## Searching among crystals that contain zinc for a given mean nearest-neighbour distance

Using MS-PBEl in VASP, we calculate the mean nearest-neighbour distance of 10 crystals that contain zinc one at a time until one reaches 2.46 Å, within 0.03 Å. Each candidate's mean atomic mass is known already. These values are listed below.

```json
[
  {"candidate": "ZnSe (rock salt)", "mean atomic mass (u)": 72.2},
  {"candidate": "ScZnGaO4 (R3m)", "mean atomic mass (u)": 34.9},
  {"candidate": "ZnS (zinc blende)", "mean atomic mass (u)": 48.7},
  {"candidate": "ZnS (wurtzite)", "mean atomic mass (u)": 48.7},
  {"candidate": "ZnCd3Te4 (P-43m)", "mean atomic mass (u)": 114.1},
  {"candidate": "MgZn4O5 (I-4m2)", "mean atomic mass (u)": 36.6},
  {"candidate": "ZnCd3S4 (P-43m)", "mean atomic mass (u)": 66.4},
  {"candidate": "ZnCd3Se4 (P-43m)", "mean atomic mass (u)": 89.8},
  {"candidate": "Zn2Ni6C (Fm-3m)", "mean atomic mass (u)": 55.0},
  {"candidate": "MgZn4Te5 (I-4m2)", "mean atomic mass (u)": 92.4}
]
```

Within crystals that contain zinc, those with a higher mean atomic mass have in earlier results mostly shown a larger mean nearest-neighbour distance, so the mean atomic mass serves as a guide when choosing among the candidates. MgZn4Te5 is calculated first, and its mean nearest-neighbour distance is 2.68 Å. The value is too high. A lower mean atomic mass should help, so we take ZnSe, whose mean atomic mass is 72.2 u, and obtain 2.67 Å. The result is too high, so we pick Zn2Ni6C, which has a lower mean atomic mass of 55.0 u. Its calculation gives 2.02 Å. The linear estimate from the last two results is a mean atomic mass of roughly 66.6 u. Among those left, ZnCd3S4, at 66.4 u, is nearest, and its calculation gives 2.45 Å. This is the crystal we were looking for, so the search ends here after four runs.